A target surface energy among films that contain indium

This search covers 11 films that contain indium. The goal is a surface energy of 0.71 J/m², within 0.05 J/m². Each candidate is calculated in turn with r2SCAN in the unnamed code.

Previously calculated values of the mean nearest-neighbour distance are shown below. Each row is one candidate.

| candidate | crystal structure | film | mean nearest-neighbour distance (Å) |
|---|---|---|---|
| Mg2InCuS4(100) | I-42m | 8.4 Å | 2.386 |
| Al2Ga3InSb6(010) | Cm | 6.6 Å | 2.669 |
| Al2InN3(11-20) | P3m1 | 9.8 Å | 1.889 |
| InCdAgSe3(010) | Cm | 4.3 Å | 2.548 |
| LiInO2(100) | I4_1/amd | 10.8 Å | 2.143 |
| GaInSb2(010) | Cm | 11.4 Å | 2.887 |
| In2S3(10-10) | R-3c | 3.8 Å | 2.473 |
| In4CdSb4S(11-20) | R3m | 9.1 Å | 2.719 |
| GaInN2(11-20) | R-3m | 6.3 Å | 2.004 |
| In2Ge2O7(110) | C2/m | 15.7 Å | 1.817 |
| MgIn3(100) | I4/mmm | 6.9 Å | 3.181 |

Among films that contain indium, a larger mean nearest-neighbour distance usually goes with a lower surface energy. The search uses this to pick the next candidate.

1. Candidate one is In2S3(10-10). Its calculated surface energy is 0.23 J/m².
2. The value falls short of the target. The search moves to a smaller mean nearest-neighbour distance. GaInN2(11-20) has 2.004 Å and gives 1.52 J/m².
3. A straight line through the last two results puts the target at a mean nearest-neighbour distance of about 2.298 Å. Of the crystals left, Mg2InCuS4(100) comes nearest, with 2.386 Å. It gives 1.24 J/m².

The search ends here without a match. Based on the results so far and the rule that guided the search, the wanted crystal should have a mean nearest-neighbour distance between 2.386 Å and 2.473 Å. None of the untried candidates falls in that range. The closest result was that of In2S3(10-10), at 0.23 J/m².